We look for a crystal with an electron affinity of 5.728 eV, within 0.100 eV, among 14 films that contain oxygen. Each candidate is calculated separately with PBE, using VASP 6.6.1.

Earlier calculations provide the mean nearest-neighbour distance for every candidate. These values are collected in the following table.

| candidate | crystal structure | film | mean nearest-neighbour distance (Å) |
|---|---|---|---|
| Mg5ZnO6(100) | C2/m | 12.8 Å | 2.119 |
| CrO2(001) | P4_2/mnm | 5.8 Å | 1.764 |
| CuScO2(11-20) | P6_3/mmc | 8.1 Å | 1.897 |
| MgO(110) | rock salt | 9.0 Å | 2.046 |
| Mg3SeO2(11-20) | P-3m1 | 6.6 Å | 2.086 |
| Mg5CdO6(100) | C2/m | 9.2 Å | 2.082 |
| Li2ZrO3(010) | C2/c | 13.6 Å | 2.002 |
| LaLuO3(010) | P2_1/m | 3.8 Å | 2.145 |
| ZrHfO4(010) | Pc | 15.2 Å | 2.072 |
| AlGaCu2O4(010) | C2/m | 4.4 Å | 1.841 |
| TiO2(100) | C2/m | 17.6 Å | 1.856 |
| SiGeO4(001) | P2_1/c | 7.1 Å | 1.709 |
| MgPbO2(100) | P4/nmm | 9.6 Å | 2.103 |
| ZnSnO3(0001) | R-3 | 9.5 Å | 2.002 |

Previous work on films that contain oxygen indicates that a larger mean nearest-neighbour distance usually accompanies a smaller electron affinity. This relation helps decide which candidate to try next.

1. We begin with Li2ZrO3(010), for which the calculation gives 2.477 eV.
2. The value is below the target. The next candidate therefore has a smaller mean nearest-neighbour distance: CrO2(001), at 1.764 Å, gives 5.702 eV.

This is the crystal the search was looking for, so no further candidates need to be checked.